Among 9 crystals that contain tin, which has a maximum atomic spin moment of 1.36 μB, within 0.02 μB? To find out, we calculated the maximum atomic spin moment of one candidate at a time with LDA in VASP 6.6.1. We did not relax the structures again. They had already been relaxed with PBE+D3(BJ).

Below, the candidates are listed together with their density of states near the Fermi level from earlier calculations.

| candidate | structure | DOS within 0.2 eV of the Fermi level (states/eV per atom) |
|---|---|---|
| VSnSe4 | P3m1 | 0.44 |
| VSnTe4 | P-3m1 | 0.76 |
| VSnSe4 | P-3m1 | 0.47 |
| VSnSe3S | P3m1 | 0.39 |
| VSn2S6 | C2/m | 0.46 |
| VSn2S6 | P-3m1 | 0.30 |
| VSnSe2S2 | P3m1 | 0.41 |
| VSnTe4 | P3m1 | 0.79 |
| HfVSnTe6 | P3m1 | 0.62 |

The choice is guided by earlier results for crystals that contain tin: those with a higher density of states near the Fermi level mostly also have a larger maximum atomic spin moment.

1. For the first candidate, VSn2S6 (P-3m1), the calculation yields a maximum atomic spin moment of 1.06 μB.
2. The value lies below the target. A crystal with a higher density of states near the Fermi level is therefore next: VSnSe4 (P-3m1), whose density of states near the Fermi level is 0.47 states/eV per atom. It gives 1.18 μB.
3. A linear estimate from the last two results places the target near a density of states near the Fermi level of 0.73 states/eV per atom. The closest remaining candidate is VSnTe4 (P-3m1), at 0.76 states/eV per atom, which gives 1.49 μB.
4. From the last two results, a straight line suggests a density of states near the Fermi level of about 0.64 states/eV per atom. The nearest candidate still available is HfVSnTe6, with 0.62 states/eV per atom, and its result is 1.37 μB.

The search is complete: this is the crystal being looked for.